For YAg (CsCl type), the share of Ag replaced by Zn is sought at which the lattice parameter a equals 4.9963 Å within a tolerance of 0.0060 Å. The calculations use PET-OMAD-S in UPET. At settings other than 0, 33.3, 66.7 and 100 %, no runs could be done.

Starting at 66.7 %, one obtains 5.0115 Å. This value is too high. Since a single run does not indicate in which direction to proceed, a second run is made at 0 %. It gives 5.0642 Å. By a linear estimate based on the last two runs, the target lies at about 86 %. The next run is therefore at 100 %, with the result 4.9794 Å. Of the two neighbouring settings 66.7 % and 100 %, whose results bracket the target of 4.9963 Å, neither lies within the tolerance. The best available value is 5.0115 Å, obtained at 66.7 %. A linear interpolation places the target at about 82 %.